To find which of 16 crystals of space group Pmmm that contain platinum has a net spin moment per atom of 0.814 μB within 0.040 μB, I calculated the net spin moment per atom for one candidate at a time with PBEsol in GPAW 26.7.0. The density of states near the Fermi level of every candidate is available from previous calculations, listed below.

```
candidate,DOS within 0.2 eV of the Fermi level (states/eV per atom)
AlCoNiPt,1.03
CoCu2Pt,1.11
Co2NiPt,1.10
Mn2Zn4FePt,0.63
Fe2Ni2PdPt3,0.86
MnCoNiPt,1.10
MnFe2Ni2Pt3,0.85
CoPdPtRu,1.52
Fe3Ni4Pt,0.86
Mn2NiPt,0.61
CoNiPdPt,1.37
FeCoPtRh,1.18
CoNiPt2,1.15
NiPtRhRu,1.68
MnNiPdPt,0.95
Ni2PdPt,1.50
```

Among crystals of space group Pmmm that contain platinum, a higher density of states near the Fermi level has mostly gone together with a smaller net spin moment per atom in earlier results, and we can use that to pick candidates. Starting with Mn2NiPt, the result is 2.157 μB. We are above the target, so I chose Ni2PdPt, which has a higher density of states near the Fermi level (1.50 states/eV per atom). The calculation gives 0.530 μB. A straight line through the last two results puts the target at a density of states near the Fermi level of about 1.34 states/eV per atom. Of the remaining candidates, CoNiPdPt comes nearest (1.37 states/eV per atom), and it gives 0.836 μB. So this crystal is the one, found after three runs.